The question in this section is which of 14 crystals of space group R3m has a minimum direct gap of 6.410 eV, to within 0.100 eV. The minimum direct gap was calculated one candidate at a time with G0W0@PBEsol in VASP 6.6.1. The geometries come from an earlier relaxation with PBEsol. The following table lists the known mean atomic mass of each candidate.

```
candidate,mean atomic mass (u)
BaSrHf2O6,67.79
ScGaO3,32.54
ScInO3,41.55
BaSrZr2O6,50.34
KNbO3,36.00
AlInP2,50.94
BaSrTi2O6,41.67
Mg2AsI,62.61
Al4SbAs2P,51.31
GaInO3,46.51
NaHO,13.33
ScGaAsP,55.14
MgHgTeSe,107.87
Be3CdSe3S,51.05
```

For crystals of space group R3m, earlier results suggest that a higher mean atomic mass usually goes with a smaller minimum direct gap. This trend helped to decide which candidate to try next.

First, AlInP2 was calculated, and the result is 2.334 eV. The result falls short of the target, so NaHO was chosen for its lower mean atomic mass (13.33 u). It gives 6.391 eV. This is within the tolerance, so this crystal is the one that was being looked for.